This section follows a search for the strain along [0001] under uniaxial stress that gives InAlN2 (P3m1) a band gap of 0.626 eV, within 0.020 eV, the band gap being calculated with PBE in GPAW 26.7.0. Only the settings -1.5, 0, +1.5 and +3 % are open to calculation, which means that the value in question has to be located within this fixed set.

At +3 %, the starting point, the result is 0.382 eV. The search began at an end of the available settings, where the result proved too low. With every remaining option on the opposite side, the natural next step was +1.5 %, and it produced 0.505 eV. A straight line through the last two runs reaches the target at about 0.0 %. The nearest available setting is 0 %, which gives 0.616 eV. This lies within the tolerance, and the search ends here.

A complete record of the runs, listed in the order of their execution, is given in the table below.

| strain (%) | band gap (eV) |
|---|---|
| 3 | 0.382 |
| 1.5 | 0.505 |
| 0 | 0.616 |